To settle which strain along [0001] under uniaxial stress yields a transverse strain of −0.73 % for LaLuCO (R3m), within 0.08 %, a series of r2SCAN calculations was run in VASP 6.6.1. Because runs can only be performed at -3, -1.5, +1.5 and +3 %, the question comes down to choosing among these settings.

At −1.5 %, the opening run comes out at 0.40 %. So far the result is too high. Physics offers a guide here: a crystal that is stretched in one direction usually shrinks across it. Following that hint, the next run uses +1.5 % and yields −0.37 %. Fitting a straight line to the last two points puts the target near +2.9 %. At +3 %, the nearest setting available, the result is −0.72 %. With that, the target of −0.73 % is met within the tolerance, and three runs turned out to be enough.